**Search among crystals of space group P4_2/mnm for a target Young's modulus**

Among 8 crystals of space group P4_2/mnm, one with a Young's modulus of 242.6 GPa (tolerance 8.0 GPa) is sought. Candidates are calculated one by one using SevenNet-0 in SevenNet. The volume per atom of each candidate is known from earlier calculations and is listed below.

| candidate | volume per atom (Å³) |
|---|---|
| CaTa2O6 | 12.95 |
| TiO2 | 10.70 |
| SiO2 | 8.03 |
| Li3AgO3 | 11.09 |
| MgO | 12.83 |
| SnO2 | 12.60 |
| ZrO2 | 13.35 |
| GeO2 | 9.75 |

In earlier results for crystals of space group P4_2/mnm, volumes per atom and Young's moduli mostly moved in opposite directions: a larger volume per atom, a lower Young's modulus. This trend guides the selection here.

The first candidate is SiO2. Its Young's modulus comes out as 509.4 GPa.

The value exceeds the target. Next is Li3AgO3, which has a larger volume per atom (11.09 Å³). Result: 80.2 GPa.

Linear estimate from the last two points: volume per atom about 9.93 Å³. The closest remaining candidate is GeO2, at 9.75 Å³, which yields 288.9 GPa.

Above target. The next candidate, TiO2, has a larger volume per atom of 10.70 Å³ and returns 242.0 GPa.

This crystal meets the target, and no further candidates need to be checked.